A band gap of 6.1 eV, within 0.2 eV, is the target of this search among 8 crystals of space group Pnnm. For each candidate, the band gap is obtained from a separate SCAN calculation in VASP.

Values of volume per atom from earlier calculations are given for each candidate in the following table.

```
candidate  volume per atom (Å³)
CaCl2                      27.6
CdCl2                      24.6
Cs2O                       32.6
MgCl2                      21.3
FeB4                        7.1
FeSe2                      16.4
OsSe2                      18.2
SrCl2                      33.2
```

For crystals of space group Pnnm, it is known from earlier results that a larger volume per atom is mostly accompanied by a larger band gap. This trend is used to select the next candidate.

1. The search starts with MgCl2, which gives 5.8 eV.
2. This result is below the target, so a crystal with a larger volume per atom is taken next: CdCl2, whose volume per atom is 24.6 Å³. It gives 3.3 eV.
3. The calculation of CdCl2 does not follow the rule of thumb, as the result moved away from the target. Other factors besides the volume per atom are thus involved, and the search continues. A larger volume per atom is sought in the next candidate because the last result lies below the target. This leads to SrCl2, with 33.2 Å³, which gives 5.9 eV.

The target is thereby met within the tolerance, and this crystal is taken as the one looked for.